Which of the 12 crystals that contain silicon has a minimum direct gap of 1.87 eV, within 0.10 eV? To answer this, candidates were calculated one after another with PBEsol in VASP 6.6.1. Prior calculations have established the formation energy of all the candidates, and we summarise them as follows.

| candidate | formation energy (eV/atom) |
|---|---|
| TiSi3O8 (Pmmm) | -2.8423 |
| SiGe2SnO8 (Cmmm) | -1.9866 |
| Mg3Si2Ge2SnN8 (P1) | -0.7588 |
| HfSi2SnO8 (P3m1) | -2.4512 |
| HfSiO4 (P4/nbm) | -3.2059 |
| Y3ScSi6N8O6 (Cm) | -2.1874 |
| Y3Si6N11 (P4bm) | -1.4842 |
| SiGeSnN4 (Cm) | -0.2600 |
| Mg2SiSnP4 (I-4) | -0.3503 |
| Si3Ge2SnN8 (Cc) | -0.6329 |
| Si14GeSn (P-42m) | 0.0371 |
| K2CaSiO4 (I-42m) | -2.3945 |

In previous work on crystals that contain silicon, crystals with a higher formation energy were found for the most part to have a smaller minimum direct gap. This observation informed the order in which candidates were examined.

The initial candidate was SiGeSnN4, whose minimum direct gap came out at 1.11 eV. Since the value was too low, Mg3Si2Ge2SnN8 was calculated next, its formation energy of -0.7588 eV/atom being lower. The result was 1.85 eV. As the value lies within the tolerance, this is the crystal sought, found after two runs.